# Setting the volume per atom of PbS (Cmcm) by varying the pressure

Which pressure gives PbS (Cmcm) a volume per atom of 23.95 Å³, within 0.20 Å³? We address this with rev-vdW-DF2 calculations in VASP 6.6.1. Calculations are available only at 0, 2, 4, 6 and 8 GPa.

The first run, at 0 GPa, gives 26.00 Å³. The current result is too high. It is known that pressure lowers the volume per atom. This points to 4 GPa, which yields 23.95 Å³. The search is complete after two runs, as this result lies within the tolerance.